Finding the strain along [0001] under uniaxial stress at which TeO3 (R-3c) reaches a given band gap

The problem is to find the strain along [0001] under uniaxial stress at which the band gap of TeO3 (R-3c) reaches 1.03 eV, within 0.01 eV. Calculations with LDA in PySCF 2.15.1 are used to answer it. It should be mentioned that the crystal structures had been relaxed with r2SCAN before these values were calculated. Only the settings 0, +1, +2 and +3 % may be used for runs. Intermediate values are not accessible.

The first run, at 0 %, gives 1.18 eV.

The first run was made at the extreme setting, and the value obtained is too high. Only settings on one side remain, so +2 % is taken next. It gives 1.06 eV.

Since the last step moved toward the target without reaching it, we continue to +3 %, where the result is 0.99 eV.

No available setting meets the target of 1.03 eV. It lies between the results for the neighbouring settings +2 % and +3 %, but both fall outside the tolerance. The nearest result is that for +2 %, namely 1.06 eV, and linear interpolation places the target at about +2.4 %.